For HfS2 (CdI2 type), we look for the share of Hf replaced by Zr at which the maximum zone-centre vibration frequency equals 330.8 cm⁻¹ within a tolerance of 0.2 cm⁻¹. The answer is found by running r2SCAN+D3(BJ) calculations in VASP 6.6.1 at several settings. Calculations in this data set can be run only at 0, 33.3, 66.7 and 100 %, and no intermediate settings are available.

At 0 %, the starting point, the calculation yields 338.9 cm⁻¹.

The search began at one end of the settings, where the result turned out too high. Only one direction was left open after that, and the following run, at 33.3 %, gave 334.4 cm⁻¹.

A linear estimate from the last two runs places the target near 60 %, so the next run is made at the nearest available setting, 66.7 %. It yields 330.8 cm⁻¹.

At 66.7 % the calculation gives 330.8 cm⁻¹, close enough to 330.8 cm⁻¹, and the search ends after three runs.